The goal is a mean nearest-neighbour distance of 2.0132 Å for VSbC2 (single layer), within 0.0020 Å. The setting varied is the biaxial strain in its plane. Calculations use PBEsol in Quantum ESPRESSO 7.5. Calculations are restricted to the settings -1.2, 0, +1.2 and +2.4 %.

Run one uses 0 %. It yields 1.9910 Å.
The current value is too low. It is known that stretching a crystal usually moves its atoms apart. The search therefore moves to +2.4 %, which gives 2.0136 Å.
This value, 2.0136 Å at +2.4 %, lies within the tolerance. The search is complete after two runs.